The question considered is which of 13 crystals that contain magnesium reaches a formation energy of −0.868 eV/atom, with a tolerance of 0.100 eV/atom. The formation energy is computed candidate by candidate, with SevenNet-0 in SevenNet. Each candidate's volume per atom has already been calculated. The values are given in the table below.

```
candidate	volume per atom (Å³)
MgZn3S4 (Pm-3m)	17.021
MgSnN2 (P-6m2)	13.498
CaMgO2 (Imma)	11.978
LiMg14Hf (Amm2)	22.437
MgZn2CdO4 (P-42m)	13.475
Mg2SnF6 (P-62m)	13.956
Mg5Cd2O7 (C2/m)	10.900
Ba2MgB6O12 (R-3)	12.024
Mg2SeS (P3m1)	25.006
Mg2Si (antifluorite)	21.470
MgSiO3 (R-3)	9.078
MgZn4CdO6 (R3)	13.068
Mg3ZnSe4 (Pm-3m)	20.671
```

The search draws on a tendency seen in earlier results for crystals that contain magnesium, where those with a larger volume per atom mostly also have a higher formation energy. The first candidate is MgZn2CdO4, with a formation energy of −1.632 eV/atom. Too low, so the search moves to a larger volume per atom. Mg3ZnSe4, with 20.671 Å³, gives −1.014 eV/atom. On a straight line through the last two points, the target corresponds to a volume per atom of approximately 22.371 Å³. The nearest remaining crystal, LiMg14Hf (22.437 Å³), gives 0.053 eV/atom. A linear estimate from the last two results places the target near a volume per atom of 20.913 Å³. The closest remaining candidate is Mg2Si, at 21.470 Å³, which yields −0.108 eV/atom. After four runs, the search is complete and has not found the wanted crystal. The interval from 20.671 Å³ to 21.470 Å³ is where its volume per atom is expected to lie, judging by the results so far and the search rule, yet no remaining candidate falls inside it. The value closest to the aim of −0.868 eV/atom was −1.014 eV/atom, obtained for Mg3ZnSe4.